**Finding the biaxial strain in the (001) plane that gives V (bcc) a chosen volume per atom**

Our target is a volume per atom of 13.513 Å³ for V (bcc), with a tolerance of 0.010 Å³. The setting we vary is the biaxial strain in the (001) plane, and each run uses PBE in VASP. The available settings are -1, -0.5, 0, +0.5 and +1 %. Calculations at any other setting cannot be requested.

A first run at +0.5 % yields 13.540 Å³. The next run uses -0.5 %. It was chosen because the value so far is too high and because stretching a crystal usually gives it more volume. The result is 13.428 Å³.

The target lies between the results at -0.5 % and +0.5 %, so the next run is at 0 %, between the two. It gives 13.484 Å³. Since 0 % and +0.5 % are neighbours and their results enclose 13.513 Å³ without either being within the tolerance, no available setting satisfies the criterion. The closest result, 13.540 Å³, comes from +0.5 %. A straight line drawn between the two results meets the target at about +0.26 %.